**Searching crystals that contain aluminium for a crystal with a given effective electron mass**

Among 9 crystals that contain aluminium, we look for an effective electron mass of 0.231 mₑ within 0.040 mₑ, running r2SCAN+rVV10 calculations in the unnamed plane-wave code for one candidate at a time. We relax the crystal structures with PBEsol before these calculations. The table shows the band gap of every candidate, taken from earlier calculations.

| candidate | band gap (eV) |
|---|---|
| Al2GaB2P5 (R3m) | 0.9 |
| TaAl2SbO8 (Cm) | 3.6 |
| AlIn2Cu3O6 (C2/m) | 1.0 |
| TaNbAl2O8 (Cm) | 4.1 |
| Al2GaInBP5 (R3m) | 0.4 |
| Y2AlGaO6 (R3) | 5.8 |
| La2AlGaO6 (R-3) | 4.9 |
| AlIn6As7 (I-4m2) | 0.4 |
| AlInCu2O4 (P-3m1) | 1.0 |

Earlier results for crystals that contain aluminium show that those with a larger band gap mostly have a larger effective electron mass, and this guides the choice.

We start with La2AlGaO6, which gives 1.331 mₑ. The result is too high, so we move to a crystal with a smaller band gap: Al2GaInBP5, with 0.4 eV. It gives 0.208 mₑ. This is the crystal in question, and the search ends after two runs.